Target maximum zone-centre phonon frequency without LO shift: 328.57 cm⁻¹, within 7.00 cm⁻¹. Candidates: 10 crystals of space group P4/mmm. Calculated one by one, PET-OMAD-S, UPET 0.3.1. Known from earlier runs: the mean nearest-neighbour distance of each candidate. See the table.

| candidate | mean nearest-neighbour distance (Å) |
|---|---|
| TiTaAl5W | 2.7365 |
| PtWMo2 | 2.7710 |
| K3I2Br | 3.5645 |
| CaLaSn6 | 3.3119 |
| TaVC2 | 2.1513 |
| MgCdTe2 | 2.9768 |
| Hg2Ir | 2.7361 |
| SrCaW2Se6 | 2.6475 |
| CsSn2PCl6 | 2.8770 |
| La6MgGa | 3.4283 |

For crystals of space group P4/mmm, a larger mean nearest-neighbour distance mostly goes with a lower maximum zone-centre phonon frequency without LO shift. That is from earlier results. We use it to pick the next candidate.

Began with TaVC2, which gives 693.96 cm⁻¹.

The value is too high. With a larger mean nearest-neighbour distance of 2.9768 Å, MgCdTe2 is next and gives 162.49 cm⁻¹.

From the last two results, a straight line points to a mean nearest-neighbour distance of about 2.7188 Å. Ran Hg2Ir (2.7361 Å): 187.46 cm⁻¹.

This is below the target, so a crystal with a smaller mean nearest-neighbour distance is next: SrCaW2Se6, with 2.6475 Å. It gives 334.11 cm⁻¹.

So this crystal meets the target of 328.57 cm⁻¹. Search finished after four runs.